# SrCaNCl (R3m): matching a target maximum zone-centre phonon frequency without LO shift by varying the biaxial strain in the (0001) plane

The question was at which biaxial strain in the (0001) plane the maximum zone-centre phonon frequency without LO shift of SrCaNCl (R3m) reached 385.42 cm⁻¹, within 2.00 cm⁻¹. We answered it with PBE calculations in the unnamed plane-wave code. The available settings were 0, +1.2, +2.4 and +3.6 %. No others could be used.

The first run was at 0 %. It gave 397.31 cm⁻¹. The first run sat at the edge of the available settings, and its value came out too high. That left one side to search. +2.4 % came next and gave 374.34 cm⁻¹. A linear estimate put the target at about +1.2 %. The next run used +1.2 %, the nearest setting. Result: 385.59 cm⁻¹. This was within the tolerance. The search stopped.